The aim is to find, among 13 point defects in crystals that contain antimony, one with a change in volume per atom of -0.57 % within 0.09 %. Candidates are calculated one after the other with PET-OMAD-S in UPET 0.3.1. For each candidate, the distance to the site's neighbours from earlier calculations is given in the table.

| candidate | crystal structure | defect | mean distance to neighbours (Å) |
|---|---|---|---|
| AlGa3Sb4 | P-43m | Sn-doped, cell of 32 atoms | 2.80 |
| CaZn2Sb2 | P-3m1 | Sr-doped, cell of 30 atoms | 3.24 |
| Ga2In3Sb5 | Cm | Si-doped, cell of 30 atoms | 2.63 |
| In2SbP | R3m | 12.5% Cd | 2.68 |
| In2SbAs | P-4m2 | Mg-doped, cell of 32 atoms | 2.69 |
| BaPtSb | P-6m2 | Ga-doped, cell of 24 atoms | 2.49 |
| In4SbAs3 | P-42m | 16.7% Se, +3% biaxial strain in the (001) plane | 2.79 |
| Al4Sb3As | P-43m | Te-doped, cell of 32 atoms | 2.73 |
| GaSb | wurtzite | Si-doped, cell of 36 atoms | 2.61 |
| AlGaInSb3 | Cm | Se-doped, cell of 36 atoms | 2.68 |
| GaInSbP | P3m1 | Te-doped, +2% biaxial strain in the (0001) plane, cell of 36 atoms | 2.91 |
| Al2GaBSb4 | P3m1 | Ge-doped, cell of 32 atoms | 2.64 |
| PtBiSb | R3 | In-doped, cell of 24 atoms | 2.77 |

Earlier results for point defects in crystals that contain antimony show that those with a larger distance to the site's neighbours mostly have a larger change in volume per atom. This trend guides the choice of candidates. For the first candidate, Te-doped Al4Sb3As, the change in volume per atom comes out as -0.03 %. The result exceeds the target. The next candidate therefore has a smaller distance to the site's neighbours: Si-doped GaSb (2.61 Å), which gives -0.19 %. Being above the target, this calls for a smaller distance to the site's neighbours. Ga-doped BaPtSb, at 2.49 Å, gives -1.23 %. The search produced no match. Its rule and the results obtained narrow the required distance to the site's neighbours to between 2.49 Å and 2.61 Å, and no candidate still untested lies in that range. Of the crystals computed, Si-doped GaSb gave the closest value, -0.19 %.